# Finding the strain along [001] under uniaxial stress that gives AlGa3O6 (Cm) a target band gap

The task is to find the strain along [001] under uniaxial stress that gives AlGa3O6 (Cm) a band gap of 2.416 eV, to within 0.006 eV. The runs use PBE in Quantum ESPRESSO 7.5. Calculations are available only at the following settings: -1, 0, +1 and +2 %.

At 0 %, the result is 2.459 eV. Since the result is too high and one run cannot tell the direction, a second run follows at +1 %. It gives 2.418 eV. That falls within the tolerance, which ends the search. It took two runs in total.